Strain along [001] under uniaxial stress and the density of Ta4WC5 (I4/m): locating a target value

Find the strain along [001] under uniaxial stress for which the density of Ta4WC5 (I4/m) equals 14.180 g/cm³, within 0.030 g/cm³. The calculations use PBE and run in VASP. The allowed settings are 0, +1.5, +3 and +4.5 %. We cannot run a calculation at any other setting.

The first run is at 0 %. It gives 14.499 g/cm³. The value so far is too high. We know that stretching a crystal usually lowers its density. So the next setting is +1.5 %, on the side this points to. It gives 14.377 g/cm³. A straight line through the last two runs reaches the target at about +3.9 %. The nearest setting available is +4.5 %. It gives 14.084 g/cm³. Fit a straight line to the last two points. The target falls at about +3.5 %. So the next run is at +3 %. It gives 14.236 g/cm³. Compare the neighbouring settings +3 % and +4.5 %. One result lies above 14.180 g/cm³ and one below. Neither is within the tolerance, so no setting fits. The nearer result belongs to +3 %: 14.236 g/cm³. A straight line between them meets the target at about +3.6 %.